For TiVMoN3 (P3m1), the goal is a change in volume per atom of -1.4 % within 0.1 %, and PBE calculations in VASP 6.6.1 are used to find the pressure that achieves it. Because the runs could be performed only at 1.5, 3, 4.5 and 6 GPa, the search for the wanted value is restricted to these settings.

At 3 GPa, the initial run gives -1.0 %. Since the value is too high and one point gives no direction, we try 1.5 GPa next, which yields -0.5 %. A linear estimate from the last two runs points to about 4.2 GPa, so we run at 4.5 GPa, the closest available setting, and obtain -1.4 %. The value is therefore acceptable, and the search concludes after three runs in total.

The following table summarizes each of the runs described above, listed in the order they were made.

```
pressure (GPa)  change in volume (%)
3                               -1.0
1.5                             -0.5
4.5                             -1.4
```